Choosing the biaxial strain in the (0001) plane that gives W4Te5Se3 (P3m1) a wanted band gap

We look for the biaxial strain in the (0001) plane at which W4Te5Se3 (P3m1) has a band gap of 0.57 eV. A deviation of up to 0.01 eV is accepted. The calculations use rev-vdW-DF2 in Quantum ESPRESSO. Runs can be carried out at -0.8, 0, +0.8 and +1.6 % and at no other settings.

The first setting tried is 0 %. The calculation gives 0.64 eV. The first value lies above the target. One run cannot tell which way to move. A second run at +0.8 % gives 0.57 eV. That meets the target of 0.57 eV. No further runs are needed.